Selecting one of the crystals that contain magnesium by its minimum direct gap

This experiment searches 9 crystals that contain magnesium for a minimum direct gap of 1.0 eV, with a tolerance of 0.2 eV. The minimum direct gap of each candidate is obtained separately with HSE03 in VASP 6.6.1. No relaxation was performed at this stage. The structures had already been relaxed with PBE. Below is the known mean atomic mass of every candidate.

\begin{tabular}{lrr}
\hline
candidate & structure & mean atomic mass (u) \\
\hline
Mg2HgTe2Se & I-4m2 & 97.2 \\
Mg2Pb3Se5 & I4/mmm & 106.5 \\
MgCd2Se2S & Imm2 & 73.2 \\
MgZn3O4 & Pm-3m & 35.6 \\
MgHf2ZnO6 & R3 & 54.3 \\
Mg2Cd2SeS3 & Cmmm & 56.1 \\
MgO & rock salt & 20.2 \\
SrMg2SnH8 & P-3m1 & 21.9 \\
Mg6TeSe2S3 & P3m1 & 44.0 \\
\hline
\end{tabular}

Earlier results for crystals that contain magnesium show that those with a higher mean atomic mass mostly have a smaller minimum direct gap. This guides the choice of candidates.

First to be calculated is MgZn3O4, with 3.6 eV. Since the value lies above the target, MgCd2Se2S is chosen for its higher mean atomic mass of 73.2 u. Its result is 2.0 eV. A straight line through the last two results puts the target at a mean atomic mass of about 96.7 u. Of the remaining candidates, Mg2HgTe2Se (97.2 u) comes nearest, and it gives 1.3 eV. This is too high, so a crystal with a higher mean atomic mass is taken next: Mg2Pb3Se5, with 106.5 u. It gives 1.0 eV. This crystal meets the target of 1.0 eV, which concludes the search after four runs.